**Finding the pressure that gives LiHgB2C2 (P-3m1) a chosen density**

We want the pressure at which LiHgB2C2 (P-3m1) has a density of 7.272 g/cm³, give or take 0.030 g/cm³, and find it with PBE+D3(BJ) in GPAW. The runs are restricted to 0, 2, 4, 6 and 8 GPa. No other settings can be used.

At 0 GPa, the first value obtained is 6.847 g/cm³. So far the result is too low, and we know that pressure raises the density. That points to 4 GPa as the next setting. It gives 7.149 g/cm³. A linear estimate from the last two runs gives about 5.6 GPa. The nearest setting we can use is 6 GPa, and it yields 7.284 g/cm³. That is within the tolerance, and the search is complete.